The aim is the pressure at which the volume per atom of MgSe (wurtzite) comes to 25.275 Å³, within 0.100 Å³. The runs use PBE in SIESTA. No setting other than 0, 1.5, 3, 4.5 and 6 GPa can be run.

The first run, at 0 GPa, gives 27.499 Å³. It is known that pressure lowers the volume per atom. The value so far is too high, so the search continues with 3 GPa, which yields 25.910 Å³. The linear estimate from the last two runs is about 4.2 GPa. The closest setting available is 4.5 GPa, which gives 25.240 Å³. The value falls within the tolerance, and no further runs are needed.